Among 9 crystals that contain sodium, we look for one with a mean nearest-neighbour distance of 2.808 Å ± 0.030 Å. Candidates are calculated one by one with PET-OMat-S in UPET. Already known for every candidate is its mean atomic mass:

```
candidate     structure  mean atomic mass (u)
NaAsTeSe           P3m1                  76.1
Na3PO4            I-42m                  20.5
NaAu2            P6/mmm                 139.0
NaCu2       cubic Laves                  50.0
NaLiS2             P3m1                  23.5
NaNbSe2        P6_3/mmc                  68.5
Na2Cu2MoO6         C2/m                  33.2
NaLiGa8            C2/m                  58.8
NaRhGe3            I4mm                  68.8
```

The choice uses a trend from earlier results for crystals that contain sodium: where the mean atomic mass is higher, the mean nearest-neighbour distance is mostly larger.

The search starts with Na3PO4, which gives 1.849 Å.

Too low, so next a crystal with a higher mean atomic mass: NaAu2, at 139.0 u. It gives 2.820 Å.

This crystal meets the target 2.808 Å, and the search ends.